The question addressed here is which biaxial strain in the (0001) plane yields a density of 3.809 g/cm³ for Si5Ge4C (R3m), within 0.009 g/cm³. It is answered by PBEsol calculations in the unnamed code. Runs are possible at 0, +1, +2 and +3 % only, and no other settings were considered.

Starting at 0 %, the calculation yields 3.876 g/cm³.

The last value was found to be too high. This points to the side of +1 %, because stretching a crystal usually lowers its density, and a value of 3.814 g/cm³ was obtained with that setting. The target value, 3.809 g/cm³, is thus reached within the tolerance, and the search was stopped.